Which of the crystals of space group P4mm that contain oxygen has the wanted density

Among 11 crystals of space group P4mm that contain oxygen, I looked for one with a density of 6.1 g/cm³, within 0.1 g/cm³. I calculated the density with PET-MAD-S 1.6+D3(BJ) in UPET, one candidate at a time. For all candidates the mean atomic mass was known beforehand, as listed here.

```
candidate	mean atomic mass (u)
CdPb3O4	100
BaSrTi2O6	42
SrTiO3	37
ZrTiPb2O6	65
PbTiO3	61
BaTiO3	47
Bi2BrClO2	94
Ba2TiSnO6	54
K2TaNbO6	45
TiSnO3	43
MgSn5O6	59
```

In my earlier results for crystals of space group P4mm that contain oxygen, those with a higher mean atomic mass mostly also have a higher density. I used this to guide the choice, but only within crystals of space group P4mm that contain oxygen.

The first candidate was BaSrTi2O6. Its density came out as 5.6 g/cm³. That is too low, so I moved to a crystal with a higher mean atomic mass: BaTiO3, at 47 u. It gave 6.1 g/cm³. This crystal is the one I was looking for, so the search ends here.